Target: an electron affinity of 3.96 eV for GaAs (wurtzite), within 0.01 eV. To get there, the thickness of a film with (10-10) faces is changed and each run is calculated in GPAW with PBEsol. The available settings are 3.5, 6.9, 10.4 and 13.9 Å, and no others can be run.

At 13.9 Å the result is 4.08 eV. With the first run at the end of the range and the result too high, the search can only go one way. 6.9 Å comes next and gives 3.94 eV. The runs at 6.9 Å and 13.9 Å bracket the target. A run at 10.4 Å in between gives 3.96 eV. This meets the target of 3.96 eV. Search ends.

Each run from the steps above appears here in sequence.

| thickness (Å) | electron affinity (eV) |
|---|---|
| 13.9 | 4.08 |
| 6.9 | 3.94 |
| 10.4 | 3.96 |